In this protocol the surface energy of 15 films that contain indium is calculated one crystal after the other with PBEsol in VASP 6.6.1 until one of them reaches 1.060 J/m² within 0.070 J/m².

The following table lists the mean nearest-neighbour distance of each candidate, as known from earlier calculations.

```
candidate          crystal structure    film  mean nearest-neighbour distance (Å)
AlGaInN3(001)                   P2_1   4.9 Å                                1.869
Al2In3As3P2(010)                  Cm   6.2 Å                                2.442
Ga2InAs2P(11-20)                P3m1   8.1 Å                                2.419
Ga2InBiSb2(11-20)               P3m1   4.5 Å                                2.665
InCuSe2(11-20)                   R3m   6.1 Å                                2.413
InSb(10-10)                 wurtzite  11.9 Å                                2.798
In5As4P(11-20)                   R3m   6.4 Å                                2.601
In3Sb2P(010)                    Imm2  20.1 Å                                2.642
In2PN(100)                    Pmn2_1   5.7 Å                                2.215
Sc3In2N5(010)                   Immm   4.5 Å                                2.179
InBi(100)                     P4/nmm   4.9 Å                                3.162
InAgSe2(11-20)                  P3m1   6.4 Å                                2.546
Sc5InN6(100)                    C2/m   9.6 Å                                2.111
InAuSb2(11-20)                  P3m1   8.6 Å                                2.689
In2AsP(110)                    I-42d   4.2 Å                                2.518
```

The choice of candidate follows a trend seen in earlier results for films that contain indium: where the mean nearest-neighbour distance is larger, the surface energy is mostly lower.

The first candidate is In2PN(100), for which the surface energy comes out as 0.874 J/m². This is too low, so the next candidate should have a smaller mean nearest-neighbour distance. We choose Sc5InN6(100), whose mean nearest-neighbour distance is 2.111 Å, and obtain 2.777 J/m². The straight line through the last two results hits the target near 2.205 Å in mean nearest-neighbour distance. Of the crystals left, Sc3In2N5(010) is nearest, with 2.179 Å. It comes out at 1.066 J/m². This lies within the tolerance around the target of 1.060 J/m², so this crystal is the one sought, found after three runs.